For In3AsP2 (I-4m2), the minimum direct gap should reach 1.077 eV, give or take 0.010 eV. The setting varied is the biaxial strain in the (100) plane, and each run uses HSE06 in VASP. Before these calculations, all structures had been relaxed with r2SCAN. Runs are available only at the following settings: -1.6, -0.8, 0, +0.8 and +1.6 %.

The search starts at 0 %, which gives 1.022 eV. The value is below the target, and a single run cannot tell the direction. A second run at +0.8 % gives 0.926 eV. A linear estimate from the last two runs points to about -0.46 %. The run is made at -0.8 %, the nearest available setting, and yields 1.060 eV.

The last step went the right way but not far enough, so the next run goes further, to -1.6 %. It gives 1.084 eV. This is close enough to 1.077 eV, so no further runs are needed. An interpolation between the runs puts the point of exactly 1.077 eV at about -1.367 %.